**Crystals of four elements screened for a given Debye temperature**

Calculations with SevenNet-0 in SevenNet were run one candidate at a time to find which of 16 crystals of four elements had a Debye temperature of 131.21 K, within 20.00 K.

The volume per atom of each candidate was already known from earlier calculations and is listed below.

| candidate | volume per atom (Å³) |
|---|---|
| Mg2Zn2CdO5 (Imm2) | 13.2 |
| ZnCd3Te3Se (R3m) | 32.9 |
| TiSnPb2O6 (Fm-3m) | 13.3 |
| Hf3TaW2N6 (P-6) | 11.7 |
| BaCuAgO2 (C2/c) | 18.4 |
| Ni2PtRh2Ru (C2/m) | 13.3 |
| HfTi2CN2 (Imm2) | 10.6 |
| Zn4SiGeO8 (I-4) | 12.2 |
| Ti2Mo2SiC3 (P6_3/mmc) | 11.8 |
| Fe2Ni2PdPt3 (Cmmm) | 13.5 |
| FeCo2MoP2 (P-62m) | 11.6 |
| CoNiSiGe (Pmc2_1) | 12.7 |
| NaLuRhSb (F-43m) | 19.6 |
| Na2NbSbO6 (Fm-3m) | 12.7 |
| Al12Sb2AsP9 (Cm) | 22.2 |
| Zn2SiGeN4 (Pc) | 11.1 |

Earlier results for crystals of four elements showed that those with a larger volume per atom mostly had a lower Debye temperature, and this guided the choice of candidates.

First, Al12Sb2AsP9 was calculated, giving a Debye temperature of 392.64 K.

The result was above the target, and we moved to a larger volume per atom with ZnCd3Te3Se (32.9 Å³), which gave 140.20 K.

This crystal met the requirement, and no further candidates were checked.